This entry searches for the share of Ba replaced by Sr at which BaO (NiAs type) has a lattice parameter c of 6.231 Å, within 0.020 Å. All runs use PBEsol in the unnamed plane-wave code. Runs are available only at 0, 33.3, 66.7, 83.3 and 100 %.

Run 1 at 100 % gives 6.155 Å. The first run sat at an extreme setting and came out too low. That leaves settings on one side only. 83.3 % is next. It gives 6.217 Å. That is close enough to 6.231 Å. Search done after two runs.